Which of 9 point defects in crystals that contain selenium has a change in volume per atom of -2.093 %, within 0.200 %? Change in volume per atom is calculated for one candidate at a time with PET-OMat-S+D3(BJ) in UPET 0.3.1. Earlier calculations give the following distance to the site's neighbours for each candidate.

```
candidate   crystal structure                                           defect  mean distance to neighbours (Å)
Al2Ga2Se3S               P3m1                                           25% Cl                            2.676
W4TeSe7                  P3m1                        I-doped, cell of 48 atoms                            2.738
Cd2TeSe                   R3m                       Bi-doped, cell of 28 atoms                            2.961
MgZn3CdSe5                R3m                                          6.67% N                            1.985
GaIn3Se4                 P3m1                        S-doped, cell of 32 atoms                            2.546
Sn4Se7S                  P3m1                       As-doped, cell of 36 atoms                            2.724
Zr2Hf3Se10              P-3m1                       Sb-doped, cell of 45 atoms                            2.893
WMoSe4                   Pmmn                                         12.5% Bi                            2.877
Al2Se2BrCl               Pmm2  25% Sb, −1.2% biaxial strain in the (001) plane                            2.679
```

Among point defects in crystals that contain selenium, a larger distance to the site's neighbours has mostly gone with a larger change in volume per atom in earlier results, and the search uses this. For Sb-doped Zr2Hf3Se10, the first candidate, the calculation gives 0.057 %. The value is too high. Al2Ga2Se3S with 25% Cl, whose distance to the site's neighbours is smaller at 2.676 Å, is calculated next and gives -0.233 %. Too high. Next candidate with a smaller distance to the site's neighbours: S-doped GaIn3Se4 (2.546 Å), result -0.629 %. A straight line through the last two results puts the target at a distance to the site's neighbours of about 2.065 Å. Of the candidates left, MgZn3CdSe5 with 6.67% N comes nearest, at 1.985 Å, and it gives -3.808 %. The search ended without a match. Based on the results so far and the rule that guided the search, the wanted crystal should have a distance to the site's neighbours between 1.985 Å and 2.546 Å. None of the untried candidates lies in that range. The closest result was that of S-doped GaIn3Se4, at -0.629 %.